Question: which of 11 point defects in crystals that contain magnesium reaches a maximum gap near the Fermi level of 0.420 eV, within 0.090 eV? Candidates are taken one by one and calculated with PBE in SIESTA 5.4.2. For each candidate, the change in volume per atom is already available from earlier work. The table lists them.

```
candidate,crystal structure,defect,change in volume (%)
MgO,wurtzite,"Ga-doped, cell of 36 atoms",1.4
NaLaMg4Bi4,P2/m,12.5% Te,-0.2
SrMg2Bi2,P-3m1,8.33% Sn,-0.4
Mg4SiGeO8,P3m1,"Sb-doped, cell of 28 atoms",6.7
MgCd4Se4S,Imm2,12.5% As,-0.1
BaMg2Bi2,P-3m1,16.7% Sn,-0.6
Mg2VBr6,P-31m,5.56% Se,-0.6
MgZnSe2,P6_3mc,25% Cu,-1.0
KMgF3,cubic perovskite,12.5% Bi,9.4
MgZn3O4,P3m1,8.33% In,3.0
Mg6ZnO7,R-3m,4.76% N,0.8
```

In previous results for point defects in crystals that contain magnesium, the maximum gap near the Fermi level is mostly larger when the change in volume per atom is larger. That trend guides which candidate to try. Candidate 1 is MgCd4Se4S with 12.5% As. The calculation gives 0.696 eV. Above the target. Next is BaMg2Bi2 with 16.7% Sn, with a change in volume per atom of -0.6 %, which is smaller. The calculation gives 0.481 eV. That matches the target 0.420 eV within the tolerance, and the search ends after two runs.